A density of 12.5 g/cm³, within 0.4 g/cm³, is to be found among 16 crystals of space group P-3m1 that contain nitrogen. Calculations with AM05 in VASP are carried out for one candidate at a time. The candidates are listed below together with their mean atomic mass, which is already known.

| candidate | mean atomic mass (u) |
|---|---|
| HfNb2N3 | 67.72 |
| HfMo2N3 | 68.74 |
| TiNb2N3 | 45.95 |
| Hf2NbN3 | 81.98 |
| HfWN2 | 97.59 |
| HfRu2N3 | 70.44 |
| TaMoN2 | 76.23 |
| NbMo2N3 | 54.47 |
| HfTa2N3 | 97.07 |
| NbMoN2 | 54.22 |
| TaNbN2 | 75.47 |
| MnAg2N2 | 59.74 |
| Ti2NbN3 | 38.44 |
| HfW2N3 | 98.03 |
| Li2MnN2 | 19.37 |
| Zr2NbN3 | 52.90 |

For crystals of space group P-3m1 that contain nitrogen, a higher mean atomic mass has mostly been found to go with a higher density in earlier results, and the choice of the next candidate is guided accordingly.

1. The calculation is first performed for MnAg2N2, yielding a density of 8.6 g/cm³.
2. This result is too low, so a crystal with a higher mean atomic mass is taken next: Hf2NbN3, with a mean atomic mass of 81.98 u. It gives 12.3 g/cm³.

With this, the crystal that was sought has been found.